Our aim is a band gap of 1.25 eV for Y2Sc3N5 (C2/m), within 0.06 eV, by choosing the share of Y replaced by Ga. We find the right setting through HSEsol calculations done with VASP. All structures had first been relaxed with PBEsol, and the calculations were then done on those structures. Only the following settings can be computed: 0, 25, 50, 75 and 100 %.

We begin at 100 %, which gives 2.17 eV.

Too high at the first, end-of-range setting. That leaves settings on one side only. The next, 50 %, gives 1.57 eV.

If we draw a straight line through the last two results, it meets the target near 23 %. We therefore run at 25 %, the closest available setting, and obtain 1.22 eV.

That lies close enough to the target of 1.25 eV, and the search is complete after three runs.